# Finding the strain along [001] under uniaxial stress at which Fe2TeSe (Pmmn) reaches a target density

Using VASP 6.6.1 with PBEsol, we search for the strain along [001] under uniaxial stress that gives Fe2TeSe (Pmmn) a density of 8.35 g/cm³, accepting any result within 0.01 g/cm³ of this value. Only the settings -2.4, -1.6, -0.8 and 0 % are admissible in the runs, which means that the search proceeds over these values alone.

Starting at 0 %, we obtain 8.28 g/cm³. As the current result is too low and stretching a crystal usually lowers its density, the search continues on the side this indicates, with −1.6 %. That run gives 8.35 g/cm³. This lies within the tolerance around the target of 8.35 g/cm³, so the search ends here after two runs.